### How the in-plane stress of Fe5Co4Pd (P4/mmm) depends on biaxial strain in the (001) plane: status of the search

For Fe5Co4Pd (P4/mmm), I want to know at which biaxial strain in the (001) plane the in-plane stress equals 2.35 GPa to within 0.30 GPa. I run VASP with PBE at a series of settings to find out. For this question I am limited to the settings -2, -1, +1 and +2 %, and I cannot place runs between them.

I started at +1 %, which gives 1.60 GPa. The value so far was too low. Since more stretching needs more tensile stress, I moved to +2 %, on the side this points to, and obtained 3.06 GPa. The results for +1 % and +2 %, two neighbouring settings, bracket the target of 2.35 GPa, but both are outside the tolerance, so the search ends without a match. My closest result is 3.06 GPa, for +2 %. A straight line between the two results meets the target at about +1.5 %.